The question is this. At what strain along a shortest lattice vector under uniaxial stress does the effective hole mass of ZrHfSiGeTe8 (single layer) reach 0.229 mₑ, within 0.004 mₑ? We answer it with optB88-vdW calculations in CP2K. Structural relaxation was done first, with PBE, not with the method used for the values here. Only a fixed set of settings is allowed: -1, 0, +1 and +2 %.

The first run is at 0 %. It gives 0.220 mₑ.

That is too low. One run cannot show which way to go, so we try a second setting, at −1 %. It gives 0.211 mₑ.

Fit a straight line to the last two points. It meets the target at about +1.0 %. So the next run is at +1 %, the nearest setting, and gives 0.229 mₑ.

That lies within the tolerance. The search is complete after three runs.

The following table gathers the runs just described. The order is that in which they were made.

```
strain (%)  hole mass (mₑ)
0                    0.220
−1                   0.211
1                    0.229
```